Goal: the biaxial strain in the (100) plane at which the volume per atom of Mg3BN3 (P4/mmm) reaches 10.649 Å³, within 0.020 Å³. Calculations with PBEsol in VASP answer this. Calculations can be run at -0.75, 0, +0.75 and +1.5 % and at no other settings.

The first result, at +0.75 %, is 10.784 Å³. So far the result is too high, and stretching a crystal usually gives it more volume. The search therefore moves to -0.75 %, giving 10.508 Å³. A straight line through the last two results meets the target at about +0.02 %, so we run at the nearest available setting, 0 %, and get 10.644 Å³. The target, 10.649 Å³, is met within tolerance. Search complete.